## Tuning the volume per atom of NiCu2Sn (F-43m) by pressure

For NiCu2Sn (F-43m), we search for the pressure that gives a volume per atom of 12.93 Å³ within 0.07 Å³. The runs use PBE in GPAW. Calculations are available only at 0, 5, 10 and 15 GPa.

Run one uses 0 GPa and gives 13.98 Å³. The current result is too high. It is known that pressure lowers the volume per atom. The search therefore moves to 5 GPa, which gives 13.49 Å³. A straight line through the last two runs reaches the target at about 10.7 GPa. The nearest available setting is 10 GPa. It gives 13.09 Å³. The direction is right. The step was not large enough, so we continue to 15 GPa. It gives 12.75 Å³. No setting meets the tolerance. The target of 12.93 Å³ lies between the results for 10 GPa and 15 GPa, two neighbouring settings. The closer one is 10 GPa, with 13.09 Å³. A straight line between the two results reaches the target near 12.4 GPa.